## GaCuSe2 (I-42d): minimum direct gap against biaxial strain in the (001) plane

We seek the biaxial strain in the (001) plane at which GaCuSe2 (I-42d) has a minimum direct gap of 0.241 eV, to within 0.008 eV. The minimum direct gap is calculated with PBE using GPAW. The geometries used here come from an earlier relaxation with PBEsol. Consider only -1.6, -0.8, 0 and +0.8 %, since runs at any other setting are not possible here.

At 0 %, the calculation yields 0.219 eV.

The value is below the target, and a single point gives no direction. We therefore try -0.8 %, which gives 0.260 eV.

The settings -0.8 % and 0 % are neighbours, and the target 0.241 eV lies between their results, but neither result is within the tolerance. The closer of the two is -0.8 %, with 0.260 eV. Linear interpolation between the two results reaches the target at about -0.43 %.